# Step by step: choosing the strain along [001] under uniaxial stress for a wanted uniaxial stress in TiVCo2Si2 (Pmc2_1)

In this example, the question is at which strain along [001] under uniaxial stress the uniaxial stress of TiVCo2Si2 (Pmc2_1) reaches −4.9 GPa, within 0.5 GPa. To answer it, we run calculations with PET-OMat-S in UPET. Before you choose, check which settings are available. The calculations exist only for -2.4, -1.2, +1.2 and +2.4 %.

The first calculation, at +1.2 %, gives 2.3 GPa. So far the value is too high. Since more stretching needs more tensile stress, the next setting should lie on the side this points to, so we try −2.4 %. It gives −4.8 GPa. We are now within the tolerance, which ends the search after two runs.